Target strain normal to the plane for Cu2ZnSnSe4 (I-42m) through adjustment of the biaxial strain in the (001) plane

The target is a strain normal to the plane of -2.136 % for Cu2ZnSnSe4 (I-42m), with a tolerance of 0.200 %. We vary the biaxial strain in the (001) plane and calculate each setting with PBEsol in GPAW 26.7.0. The choice is limited to -1.6, -0.8, +0.8 and +1.6 %. Runs at other settings are not possible.

Our starting point is +0.8 %, which gives -1.044 %. The result so far is too high, and a crystal that is stretched in a plane usually gets thinner across it. On that basis the search continues with +1.6 %, which returns -2.083 %. That is close enough to the target of -2.136 %, and the search stops after two runs.